Searching among crystals that contain indium for a given band gap

This section searches 9 crystals that contain indium for a band gap of 2.40 eV, with a tolerance of 0.07 eV. The band gap is calculated for each candidate in turn, with PBE in CP2K. The geometries come from an earlier relaxation with PBEsol.

Already available for all candidates is the mean atomic mass, listed here:

| candidate | structure | mean atomic mass (u) |
|---|---|---|
| AlGa3In2N6 | P1 | 46 |
| GaInP2 | I-42d | 62 |
| LaGa2InS6 | P4/mmm | 59 |
| Al3InCd2Se8 | C2 | 75 |
| Y2Sc2InN5 | R3m | 45 |
| Sc5Al2InN8 | I-4m2 | 32 |
| Zr2InC | P6_3/mmc | 77 |
| Al3InAs2P2 | R3m | 51 |
| In6Te7 | P2_1/m | 122 |

The choice is guided by a trend seen in earlier results for crystals that contain indium: those with a higher mean atomic mass mostly show a smaller band gap.

For the first candidate, Y2Sc2InN5, the result is 0.59 eV. To bring the value up, a crystal with a lower mean atomic mass is chosen: Sc5Al2InN8, at 32 u. It gives 2.42 eV. That matches the target of 2.40 eV, and the search stops with this crystal.